## Progress on adjusting pressure to bring the maximum zone-centre phonon frequency without LO shift of ZnSe (zinc blende) to a target value

At which pressure does ZnSe (zinc blende) reach a maximum zone-centre phonon frequency without LO shift of 215.7 cm⁻¹, within 0.4 cm⁻¹? We settle this with PBEsol calculations done in VASP 6.6.1. Only the settings 0, 0.5, 1 and 2 GPa are available for runs.

At 0 GPa, the starting point, the result is 209.7 cm⁻¹. The first run already used the setting at the end of the range, and its value came out too low. Only settings on one side remain, so the next run used 0.5 GPa, which gave 212.6 cm⁻¹. Drawing a straight line through the last two results puts the target at roughly 1.03 GPa. The next run was therefore at 1 GPa, the nearest available setting, and gives 215.5 cm⁻¹. That result falls inside the tolerance, and the search ends after three runs.